This section searches 14 crystals of space group C2/m for a minimum direct gap of 1.2 eV, within 0.2 eV. Each candidate is calculated in turn with MS2 in VASP. The structures used here come from an earlier relaxation with PBEsol. The candidates and their known mean atomic mass are listed below.

\begin{tabular}{lr}
\hline
candidate & mean atomic mass (u) \\
\hline
Ga2O3 & 37.49 \\
TaNO & 70.32 \\
Zr3GeO8 & 39.52 \\
ScInCu2O4 & 43.86 \\
Y2Si2O7 & 31.45 \\
HfTi3O8 & 37.51 \\
In2Si2O7 & 36.16 \\
Hf3GeO8 & 61.34 \\
Ba2LaAg5S6 & 81.81 \\
NaIn2AgS4 & 61.09 \\
Al4RuOs & 66.54 \\
Ba2LaAg5Te6 & 122.75 \\
Si3GeO8 & 23.74 \\
Sc2Si2O7 & 23.46 \\
\hline
\end{tabular}

The choice of candidates is guided by earlier results. For crystals of space group C2/m, those with a higher mean atomic mass mostly have a smaller minimum direct gap.

1. The search starts with Y2Si2O7. The result is 5.2 eV.
2. This is above the target. The next crystal is Ba2LaAg5Te6, whose mean atomic mass of 122.75 u is higher. It gives 1.2 eV.

This value is close enough to the target. No further crystal is checked.